**Finding the biaxial strain in the (0001) plane that gives HfPbO3 (R3m) a chosen density**

This section looks for the biaxial strain in the (0001) plane at which HfPbO3 (R3m) has a density of 9.62 g/cm³. A deviation of 0.02 g/cm³ is allowed. The calculations use PET-OMat-S in UPET 0.3.1. The set of possible settings is -1, 0, +1 and +2 %, and no others can be run.

The first run, at 0 %, gives 9.87 g/cm³. So far the result is too high. Since stretching a crystal usually lowers its density, the next setting should be +1 %. The run with +1 % gives 9.75 g/cm³. A linear estimate from the last two runs puts the target near +2.1 %. The closest setting I can use is +2 %. The result there is 9.63 g/cm³. This result is within the tolerance of the target. The search ends here.